Among 8 crystals of the NiAs type, one with an elastic constant C11 of 147.17 GPa, within 2.00 GPa, is sought. Candidates are calculated one at a time with PET-OMat-S in UPET 0.3.1. Values of mean nearest-neighbour distance for the candidates, taken from earlier calculations:

| candidate | mean nearest-neighbour distance (Å) |
|---|---|
| AuPb | 2.983 |
| ScS | 2.633 |
| ZrTe | 2.936 |
| NiSe | 2.500 |
| TaCu | 2.454 |
| AgPt | 2.819 |
| NiS | 2.375 |
| PtSn | 2.763 |

In earlier results for crystals of the NiAs type, the elastic constant C11 is mostly lower where the mean nearest-neighbour distance is larger. Candidates are chosen accordingly. Starting with PtSn gives 149.97 GPa. Since the value is too high, the search moves to a larger mean nearest-neighbour distance: AgPt (2.819 Å), giving 273.45 GPa. Contrary to the rule of thumb, the value for AgPt departs from the target. Other factors than mean nearest-neighbour distance matter, and the search goes on. Since the value is too high, the search moves to a larger mean nearest-neighbour distance: AuPb (2.983 Å), giving 62.86 GPa. A linear estimate from the last two results places the target near a mean nearest-neighbour distance of 2.917 Å. The closest remaining candidate is ZrTe, at 2.936 Å, giving 145.82 GPa. This crystal meets the target 147.17 GPa within the tolerance and ends the search after four runs.